**Tuning the band gap of CdF2 (fluorite) by thickness of a film with (111) faces**

Using GPAW 26.7.0 with PBEsol, we change the thickness of a film with (111) faces for CdF2 (fluorite) until its band gap lies within 0.007 eV of 2.805 eV. All crystal structures had been relaxed with PBE before these calculations. The available settings are 9.5, 12.7, 15.9 and 19 Å, and no others.

The run at 12.7 Å comes first and returns 2.872 eV. The result is above the target, and the direction to move is not yet known. A run at 15.9 Å gives 2.831 eV. Right direction, too small a step. The next run is further on, at 19 Å, and gives 2.803 eV. That meets the target 2.805 eV within the tolerance. Search complete after three runs.

Below are the runs described above, in order of execution.

| thickness (Å) | band gap (eV) |
|---|---|
| 12.7 | 2.872 |
| 15.9 | 2.831 |
| 19 | 2.803 |